Setting biaxial strain in the (110) plane so that GaN (zinc blende) has the wanted mean nearest-neighbour distance

Which biaxial strain in the (110) plane gives GaN (zinc blende) a mean nearest-neighbour distance of 1.933 Å, within 0.001 Å? Each run is a PET-OMAD-S calculation in UPET. The available settings are -1.2, 0, +1.2 and +2.4 %, and no runs can be made at other values.

At 0 % the calculation gives 1.948 Å.

The last result is too high, and stretching a crystal usually moves its atoms apart. The next run therefore uses -1.2 % and gives 1.933 Å.

This meets the target within the tolerance, and no further runs are needed.